**Choosing from crystals that contain aluminium by density**

Among 13 crystals that contain aluminium, the aim is one with a density of 4.070 g/cm³, within 0.200 g/cm³. Candidates are calculated one after another with PBEsol in the unnamed plane-wave code. Below is the mean atomic mass of each candidate, which is already known.

```
candidate,mean atomic mass (u)
Al4Ni3Cu (Cmmm),43.4
AlCu6Sn (Pmm2),65.9
Al4GaSb5 (Imm2),78.6
Al6Cu5Pt (Pmmm),56.2
AlCoAg (I4mm),64.6
Sc3AlN4 (Pmmm),27.2
TaAl5CuW (P4/mmm),70.4
Y2AlGa2N5 (I-4m2),41.4
YAlO3 (R32),32.8
AlNiRuMo (P4mm),70.7
Hf2AlCu (Heusler),111.9
Ti2AlRu (P4/mmm),55.9
Al2NiB6 (R-3m),19.7
```

Among crystals that contain aluminium, a higher mean atomic mass has mostly gone with a higher density in earlier results. That guided the choice here. The search begins with Sc3AlN4, whose density is 4.302 g/cm³. That is too high, so the next candidate has a lower mean atomic mass: Al2NiB6, at 19.7 u. It gives 3.995 g/cm³. This is the crystal in question. The search is finished after two runs.